The study searches 9 crystals of space group I-42m for one with a band gap of 0.399 eV, within 0.080 eV. We compute the band gap for one candidate after another, using AM05 in Quantum ESPRESSO. We take the crystal structures as relaxed with r2SCAN and do not relax them again. The known mean atomic mass of all candidates appears in the table below.

```
candidate	mean atomic mass (u)
TiAl2PbO6	40.50
ZnAu2SiS4	76.96
HfAl2PbO6	53.56
BaHfAl2O6	46.58
VAg3O4	54.82
SrAl2SnO6	35.63
ZrAl2PbO6	44.84
SrCaTi2O6	31.94
Ba6AlGaO10	60.04
```

Among crystals of space group I-42m, a higher mean atomic mass mostly goes with a smaller band gap, according to earlier results. The search uses this to pick the next candidate. The search starts with ZrAl2PbO6 and yields 1.902 eV. Too high. The next candidate, Ba6AlGaO10, has a higher mean atomic mass (60.04 u) and yields 0.000 eV. A linear estimate from the last two results suggests a mean atomic mass of about 56.85 u. Among those left, VAg3O4 is nearest, at 54.82 u. Its result is 0.459 eV. This crystal meets 0.399 eV, and the search concludes.